## Biaxial strain in the (100) plane at which MgZn3O4 (Cm) attains the wanted in-plane stress

For MgZn3O4 (Cm), the biaxial strain in the (100) plane giving an in-plane stress of 2.3 GPa within 0.5 GPa is located with r2SCAN calculations in the unnamed plane-wave code. Runs are restricted to -2.4, -1.2, +1.2 and +2.4 %, and no other settings can be used.

At -2.4 %, a value of -5.5 GPa is obtained. It is known that more stretching needs more tensile stress. With the current value too low, +1.2 % was therefore chosen next, and 2.5 GPa was obtained. This is within the tolerance, and the search ends. Interpolating between the runs, a value of exactly 2.3 GPa is expected at about +1.11 %.